Among 9 crystals of space group Cmm2 that contain tungsten, one is sought whose density equals 14.07 g/cm³ within 0.30 g/cm³. The candidates are calculated one after the other with PBEsol in Quantum ESPRESSO. The candidates are listed below together with their known mean atomic mass.

| candidate | mean atomic mass (u) |
|---|---|
| WMo | 139.90 |
| TaWMo2 | 139.17 |
| NbW | 138.37 |
| TaW2Mo | 161.15 |
| TaW | 182.39 |
| AlW | 105.41 |
| WMoO6 | 46.97 |
| TiIrW2O8 | 61.31 |
| TaNbW2 | 160.38 |

Earlier results for crystals of space group Cmm2 that contain tungsten show that those with a higher mean atomic mass mostly have a higher density. This guides the choice of candidates.

Starting with TaW, the calculated density is 18.32 g/cm³.

As the value exceeds the target, the next candidate should have a lower mean atomic mass. This is TaWMo2, at 139.17 u, which gives 14.55 g/cm³.

A straight line through the last two results puts the target at a mean atomic mass of about 133.67 u. Of the crystals left, NbW comes nearest, with 138.37 u. It gives 13.98 g/cm³.

As this agrees with the target value of 14.07 g/cm³ within the tolerance, this crystal is the one sought.